At what strain along [100] under uniaxial stress does Cu5PdSn2 (Pm) reach a transverse strain of 0.16 %, to within 0.03 %? Calculations with r2SCAN in VASP can settle this. For this one, runs can be done at -1, -0.5, +0.5 and +1 % and nowhere in between.

The run at -1 % is the starting point, and it yields 0.34 %. The value so far is too high. Since a crystal that is stretched in one direction usually shrinks across it, the next setting to try is -0.5 %, and that gives 0.17 %. -0.5 % is the answer, with 0.17 %, reached in two runs.